**The pressure at which HfNb2N3 (P2/m) reaches the volume per atom I was after**

For HfNb2N3 (P2/m), I searched for the pressure that sets its volume per atom to 10.61 Å³, within 0.02 Å³, using WC in SIESTA. I could only run the calculations at 0, 5, 10 and 15 GPa, so the answer has to come from those settings.

I started at 0 GPa and got 10.92 Å³. So far the value was too high. It is well established that pressure lowers the volume per atom, so the next setting to try was 5 GPa, and it gave 10.75 Å³.

Fitting a straight line to the last two runs points to about 9.1 GPa. The nearest setting, 10 GPa, gives 10.60 Å³. That result lies within the tolerance, so three runs were all it took.

The following table collects each of the runs mentioned so far, from first to last.

\begin{tabular}{lr}
\hline
pressure (GPa) & volume per atom (Å³) \\
\hline
0 & 10.92 \\
5 & 10.75 \\
10 & 10.60 \\
\hline
\end{tabular}